For 10 crystals that contain iron, the net spin moment per atom is not yet known. The crystal that reaches 1.678 μB, within 0.050 μB, is located by calculating the candidates successively with PBEsol in CP2K 2026.2. Before these calculations, the structures were relaxed with a different method, r2SCAN. For each of the candidates, the density of states near the Fermi level is already known from previous calculations and is shown below.

| candidate | DOS within 0.2 eV of the Fermi level (states/eV per atom) |
|---|---|
| FeNi (CsCl type) | 1.554 |
| FePd (CsCl type) | 1.400 |
| SrYFe2O5 (P4/mmm) | 0.400 |
| La2AlFeO6 (P4/mmm) | 0.255 |
| Fe7Ru (Fm-3m) | 1.416 |
| MnFe2CoPt2 (P4/mmm) | 0.522 |
| TiFeO3 (R-3) | 0.360 |
| FePt (CsCl type) | 1.357 |
| FeB (Cmcm) | 0.633 |
| MnFe (CsCl type) | 1.176 |

The choice follows a trend seen in earlier results for crystals that contain iron, in which a higher density of states near the Fermi level mostly goes with a larger net spin moment per atom.

The first candidate is Fe7Ru, for which the net spin moment per atom comes out as 2.328 μB. A lower density of states near the Fermi level is called for, as the last value was too high. For MnFe, with a density of states near the Fermi level of 1.176 states/eV per atom, the calculation gives 1.703 μB. This crystal is the one sought, and the search concludes after two runs.